Setting the band gap of GaIn3P4 (Cm) by biaxial strain in the (001) plane

Using VASP 6.6.1 at the r2SCAN level, we searched for the biaxial strain in the (001) plane giving GaIn3P4 (Cm) a band gap of 0.915 eV, within 0.005 eV. The geometries used here come from an earlier relaxation with PBE. The settings open to us are limited to -1.5, -0.75, 0, +0.75 and +1.5 %.

The run at 0 % comes out at 0.882 eV. The value lies below the target, so a second point at -1.5 % was calculated to fix the direction. It gives 0.915 eV. This is close enough to 0.915 eV, and the search ends after two runs.